Which of 9 crystals that contain magnesium has a minimum direct gap of 4.98 eV, within 0.09 eV? The minimum direct gap is calculated with SCAN in VASP 6.6.1, one candidate at a time. Structures had been relaxed with HSE06 before these calculations.

Each candidate's mean atomic mass, known beforehand, is given below.

\begin{tabular}{lrr}
\hline
candidate & structure & mean atomic mass (u) \\
\hline
MgZnSe2 & R3m & 62 \\
Mg2PN3 & Cmc2\_1 & 20 \\
Mg2GeO4 & I-42d & 26 \\
La2MgSiO6 & R-3 & 43 \\
Mg6Se5S & C2/m & 48 \\
Mg2CdSeS2 & Cmc2\_1 & 51 \\
MgS & wurtzite & 28 \\
MgGeO3 & R-3 & 29 \\
MgSc2O4 & R3m & 25 \\
\hline
\end{tabular}

Earlier results for crystals that contain magnesium show that those with a higher mean atomic mass mostly have a smaller minimum direct gap. This guides the choice of candidate. MgZnSe2 comes first. Its minimum direct gap is 2.11 eV. Since the value is too low, MgSc2O4 is tried next for its lower mean atomic mass of 25 u. It gives 3.79 eV. That is too low, so the next candidate has a lower mean atomic mass: Mg2PN3, at 20 u. It gives 5.03 eV. This crystal meets the target of 4.98 eV, and the search ends after three runs.